We search 14 tin-doped crystals for a substitution energy of 5.27 eV, within 0.20 eV, calculating one candidate after another with PBEsol as implemented in the unnamed code.

From earlier calculations, we have the following values of change in volume per atom for the candidates.

```
candidate   crystal structure                                                                defect  change in volume (%)
Si2CN4                   Aea2                                            Sn-doped, cell of 28 atoms                 -2.97
La2BiO2                I4/mmm                                            Sn-doped, cell of 25 atoms                  0.27
Ga5AsP4                    Cm                                            Sn-doped, cell of 30 atoms                  1.99
Mg2TaN3                  C2/m                                            Sn-doped, cell of 36 atoms                  1.06
Al3NiCuPt                 R3m                                            Sn-doped, cell of 24 atoms                  1.77
ZrTi4N5                  C2/m                                            Sn-doped, cell of 30 atoms                  2.38
NiSb                NiAs type                                            Sn-doped, cell of 32 atoms                 -0.16
AgPt3              Cu3Au type                                            Sn-doped, cell of 32 atoms                  0.62
InHg                     R-3m  Sn-doped, +2.4% biaxial strain in the (0001) plane, cell of 32 atoms                 -0.30
LaGa2PtIr                Cmme                                            Sn-doped, cell of 30 atoms                  1.43
WSiGe                    I4mm                                            Sn-doped, cell of 27 atoms                  1.79
GeSb2Te4                 R-3m                                            Sn-doped, cell of 28 atoms                  0.28
NbAlO4                   Pbcn                                            Sn-doped, cell of 48 atoms                  2.22
GaInAg2Te4                I-4                                            Sn-doped, cell of 40 atoms                  1.77
```

Among tin-doped crystals, earlier results indicate that the change in volume per atom and the substitution energy tend to rise together. This is used to guide the choice. The search opens with Sn-doped ZrTi4N5, and its substitution energy is 6.40 eV. The last result is too high, which points to a crystal with a smaller change in volume per atom. For Sn-doped Al3NiCuPt, with 1.77 %, we get 0.22 eV. A straight line through the last two results puts the target at a change in volume per atom of about 2.27 %. Of the remaining candidates, Sn-doped NbAlO4 (2.22 %) comes closest, and it gives 5.32 eV. So this crystal is the one sought, found in three runs.